Searching among crystals of space group Pm-3m that contain fluorine for a chosen lattice parameter a

There are 13 crystals of space group Pm-3m that contain fluorine to choose from, and the target is a lattice parameter a of 5.1705 Å, within 0.0600 Å. Each candidate gets its own PBE calculation in VASP.

The table below lists the mean atomic mass of each candidate, known beforehand.

| candidate | mean atomic mass (u) |
|---|---|
| Sr3CdF8 | 43.94 |
| CaMg3F8 | 22.08 |
| Li4ClF3 | 15.03 |
| Na4BrF3 | 28.61 |
| Ba3PbF8 | 64.26 |
| Na4ClF3 | 23.05 |
| Ca3CdF8 | 32.05 |
| Mg3PbF8 | 36.01 |
| Ba3CaF8 | 50.34 |
| KNa3F4 | 23.01 |
| Na3LiF4 | 18.99 |
| Ca3PbF8 | 39.95 |
| Sr3PbF8 | 51.84 |

Among crystals of space group Pm-3m that contain fluorine, a higher mean atomic mass has mostly gone together with a larger lattice parameter a in earlier results, and that pattern guides the search.

The search starts with Sr3CdF8, which gives 5.7718 Å.

Since the value is above the target, Na4ClF3 follows, its mean atomic mass of 23.05 u being lower. It returns 5.0482 Å.

A straight line through the last two results puts the target at a mean atomic mass of about 26.58 u. Of the candidates left, Na4BrF3 comes nearest (28.61 u), and it gives 5.2092 Å.

This is the crystal the search was looking for, found after three runs.